For Y2InPdSn4 (P4/mmm), the strain along [110] under uniaxial stress is sought at which the transverse strain amounts to 0.974 %, with a tolerance of 0.100 %. Calculations with PET-OMat-S in UPET 0.3.1 serve to find it. The settings open to calculation are restricted to -3, -1.5, +1.5 and +3 %.

The starting point is +1.5 %, for which -0.505 % is found. Because the current result is too low and a crystal that is stretched in one direction usually shrinks across it, the search proceeds to -1.5 %. The value found there is 0.491 %. A straight line drawn through the last two points meets the target at about -3.0 %. The next run is carried out at the nearest available setting, -3 %, with the result 0.989 %. This value lies within the tolerance of the target, so the search is concluded after three runs.

For reference, the runs are summarised below in the sequence in which they were made.

| strain (%) | transverse strain (%) |
|---|---|
| 1.5 | -0.505 |
| -1.5 | 0.491 |
| -3 | 0.989 |